The aim is to find the strain along [001] under uniaxial stress that gives TiO2 (P4_2/mnm) a volume per atom of 10.747 Å³, to within 0.007 Å³. Runs with PBE in VASP settle the question. Runs are available only at the following settings: -2, -1, 0, +1 and +2 %.

At 0 %, the starting point, the result is 10.679 Å³. Going to +1 % is the natural next step, because the value is too low and stretching a crystal usually gives it more volume. The run at +1 % gives 10.712 Å³. A linear estimate from the last two runs points to about +2.1 %. The run is made at +2 %, the nearest available setting, and yields 10.743 Å³. The result lies within the tolerance, and the search is finished.